Finding the thickness of a hydrogen-capped film with (110) faces at which C (diamond) reaches a target ionisation energy

Goal: find the thickness of a hydrogen-capped film with (110) faces that gives C (diamond) an ionisation energy of 3.55 eV, to within 0.03 eV. Method: r2SCAN in VASP. These calculations start from structures relaxed with PBEsol. Runs are possible only at 3.8, 5, 6.3 and 7.5 Å.

We start at 6.3 Å. The result is 3.34 eV. This is too low. One run does not show which way to go. So a second run is made at 5 Å. It gives 3.54 eV. The result lies within the tolerance, so the search is over.